Question: which pressure gives TiO2 (P6_3/mmc) a minimum direct gap of 3.991 eV, to within 0.020 eV? Runs with SIESTA 5.4.2 at the PBEsol+U level settle it. No setting other than 0, 2, 4, 6 and 8 GPa can be run.

The first run, at 0 GPa, gives 3.651 eV. Since the first run was already at an end of the range and came out too low, all remaining settings lie on one side. 2 GPa is next and gives 3.748 eV. The step helped but fell short. A run further on, at 4 GPa, gives 3.837 eV. From a straight line through the last two runs, the estimate is 7.5 GPa. The run at 8 GPa, nearest to it, gives 4.000 eV. The target, 3.991 eV, is met within tolerance, and the search ends.